We sought, among 10 crystals that contain gold, one with a density of 3.234 g/cm³, within 0.400 g/cm³. The density was calculated for one candidate at a time, using SevenNet-0 in SevenNet. The table below lists the known mean atomic mass of each candidate.

| candidate | structure | mean atomic mass (u) |
|---|---|---|
| InAuSb | P4/nmm | 144.52 |
| La3Au4 | R-3 | 172.09 |
| InAuPd | P6_3/mmc | 139.40 |
| Cs2YAuCl6 | Fm-3m | 76.44 |
| FeAuSe2 | R3m | 102.69 |
| KAuSeO6 | P312 | 45.67 |
| YTi2AuO6 | Pmn2_1 | 47.76 |
| CsAuC2N2 | R-3 | 63.65 |
| CuAu2Sn | Heusler | 144.05 |
| K2GaAuCl6 | Fm-3m | 55.76 |

In earlier results for crystals that contain gold, those with a higher mean atomic mass were mostly found to have a higher density, and the candidates were selected accordingly. We began with InAuSb, whose density comes out as 9.203 g/cm³. Being too high, the value calls for a lower mean atomic mass. For CsAuC2N2, with 63.65 u, the result is 3.358 g/cm³. With this result within the tolerance, the crystal meets the target of 3.234 g/cm³, and no further candidates were examined.